The minimum direct gap of 10 films with (010) faces is calculated one by one with PBE (VASP 6.6.1) until one reaches 2.135 eV within 0.080 eV.

Candidates with their mean nearest-neighbour distance, as calculated before:

```
candidate         crystal structure    film  mean nearest-neighbour distance (Å)
ScInN2(010)                    Pmmn   4.6 Å                                2.224
LaTaO4(010)                  Cmc2_1   7.5 Å                                2.031
AlGaTlP3(010)                  Imm2   4.0 Å                                2.357
ScAl2GaN4(010)                   Cm   6.5 Å                                1.875
Al4SbAsP2(010)                   Cm   6.1 Å                                2.412
GaInN2(010)                      Cm   5.1 Å                                1.968
Sc3AlInN5(010)                 Imm2   6.8 Å                                2.182
CaV2O6(010)                    C2/m   3.7 Å                                1.761
Zn3CdHg2Se6(010)                 Cm   6.3 Å                                2.487
MgZnO2(010)                  Pmc2_1  11.4 Å                                1.940
```

The choice of candidates relies on earlier results for films with (010) faces, in which a larger mean nearest-neighbour distance has mostly come with a smaller minimum direct gap. First candidate: AlGaTlP3(010). Minimum direct gap: 1.369 eV. Below target, so smaller mean nearest-neighbour distance next: Sc3AlInN5(010), mean nearest-neighbour distance 2.182 Å, gives 1.224 eV. Against the heuristic: Sc3AlInN5(010) is further from the target. Mean nearest-neighbour distance is not all that counts. Continuing. To bring the result up, MgZnO2(010) is calculated next, with a smaller mean nearest-neighbour distance of 1.940 Å. It gives 2.086 eV. This crystal fits. No further candidates checked.